The aim of this series of runs is to find the strain along [010] under uniaxial stress at which the uniaxial stress of MnFe3Ge8 (C222) reaches 4.020 GPa, within 0.500 GPa. Each run is an LDA calculation in the unnamed plane-wave code. Calculations in this data set can be run only at -2, -1, +1 and +2 %, and no intermediate settings are available.

A first calculation at -2 % returns -5.278 GPa. The result up to here was too low. Given that more stretching needs more tensile stress, the appropriate next setting was -1 %, and it gave -2.605 GPa. Since the last change helped but did not go far enough, the next calculation is placed at +2 %, beyond the previous setting. It gives 4.965 GPa. Since the target falls between the values obtained at -1 % and +2 %, a run is made at +1 %, which lies between those settings. It gives 2.534 GPa. Although the target of 4.020 GPa lies between the results of +1 % and +2 %, which are neighbours among the available settings, neither result is within the tolerance, so no setting was found. Of the two, +2 % is closer, at 4.965 GPa, and a straight line through both results reaches the target near +1.6 %.